### Search over biaxial strain in the (111) plane for a target strain normal to the plane of BaZrO3 (cubic perovskite)

Task: find the biaxial strain in the (111) plane at which BaZrO3 (cubic perovskite) has a strain normal to the plane of -1.3 % (tolerance 0.1 %). Calculations are run with optB88-vdW in CP2K. Only the settings -2, -1, +1 and +2 % are available for calculation.

Starting at -1 %, a value of 0.7 % is found.
Result so far: too high. It is known that a crystal that is stretched in a plane usually gets thinner across it. Accordingly, +2 % was run next and gave -1.3 %.
Result accepted: +2 % gives -1.3 %, after two runs in all.